The aim is to find the share of In replaced by Ga at which ScInN2 (C2) has a formation energy of -0.946 eV/atom, within 0.008 eV/atom. Method: PBE in SIESTA 5.4.2. The search is limited to 0, 33.3, 66.7 and 100 %, as runs at other settings are not possible.

First run: 33.3 %, result -0.983 eV/atom. That is too low, and one run does not show which way to go. A second run at 66.7 % gives -1.033 eV/atom.

A straight line through the last two runs reaches the target at about 9 %. The nearest available setting is 0 %, which gives -0.942 eV/atom. This meets the target of -0.946 eV/atom within the tolerance, and the search ends after three runs.